Problem: at which thickness of a film with (11-20) faces does the surface energy of Si3C (R3m) reach 0.773 J/m², within 0.010 J/m²? We answer this with calculations using PET-OMat-S in UPET. The allowed settings are 4.9, 6.6, 8.2 and 9.9 Å, and no others.

Step 1: run at 6.6 Å. The value is 0.914 J/m².

We are above the target. To find the direction, we make a second run at 8.2 Å. It yields 0.855 J/m².

The direction is correct. The step was too small, so we try 9.9 Å. This gives 0.773 J/m².

This is within the tolerance. The search ends here.

The table that follows repeats each run described above. The runs are given in the order in which they were made.

```
thickness (Å)  surface energy (J/m²)
6.6                            0.914
8.2                            0.855
9.9                            0.773
```